Among 12 crystals that contain phosphorus, we look for one with a minimum direct gap of 0.82 eV, to within 0.08 eV. Calculations use HSE06@PBE in GPAW, one candidate per run. The crystal structures had been relaxed with PBEsol before these calculations.

Here are the candidates with their known mean atomic masses:

| candidate | structure | mean atomic mass (u) |
|---|---|---|
| Al4In2As5P | Cm | 62 |
| AlInAsP | Cc | 62 |
| GaIn3As2P2 | Cm | 78 |
| AlIn2SbP2 | Imm2 | 73 |
| Ag5PS4Cl2 | Amm2 | 64 |
| Ga3P2N | Imm2 | 48 |
| Al3Ga2InP6 | Cm | 43 |
| Ga2In4As3P3 | Cm | 76 |
| Ga3AsP2 | P3m1 | 58 |
| BaPCl | Cc | 68 |
| LaPS4 | I-4 | 50 |
| AlIn2P3 | Cc | 58 |

Earlier results for crystals that contain phosphorus show that those with a higher mean atomic mass mostly have a smaller minimum direct gap. We use this to guide the choice.

The calculation for Ag5PS4Cl2, our first candidate, gives a minimum direct gap of 2.91 eV. The value is above the target. A higher mean atomic mass is therefore sought, and GaIn3As2P2 (78 u) is calculated next, giving 0.87 eV. This is the crystal we were looking for, so the search ends here.